This search fixes the share of Ta replaced by Nb for which TaNO (P2_1/c) reaches a mean nearest-neighbour distance of 2.0228 Å, give or take 0.0010 Å. Calculations: PBEsol, VASP 6.6.1. The setup allows runs at 0, 25, 75 and 100 % and at no other settings.

The run at 100 % gives 2.0038 Å. At the extreme setting tried first, the value is too low, so only one direction is open. The next run takes 75 % and returns 2.0090 Å.

A straight line through the last two runs reaches the target at about 9 %. The nearest available setting is 0 %, and it gives 2.0229 Å. The result falls within the tolerance, and the search ends.

The following table collects the runs above in chronological order.

```
share replaced (%)  mean nearest-neighbour distance (Å)
100                                              2.0038
75                                               2.0090
0                                                2.0229
```